**AlP (zinc blende): finding the biaxial strain in the (001) plane that gives the wanted Poisson's ratio**

At which biaxial strain in the (001) plane does the Poisson's ratio of AlP (zinc blende) come to 0.2712, within 0.0008? We run PBEsol calculations in Quantum ESPRESSO to find out. At present the workflow accepts just the settings -1, -0.5, 0, +0.5 and +1 %.

Our first run uses +1 % and returns 0.2677. At the outermost setting the first run gives a value that is too low. The remaining candidates all lie on one side, and the next run, with +0.5 %, gives 0.2713.

This falls within the tolerance, which completes the search in two runs. If we interpolate between the runs, exactly 0.2712 falls at about +0.514 %.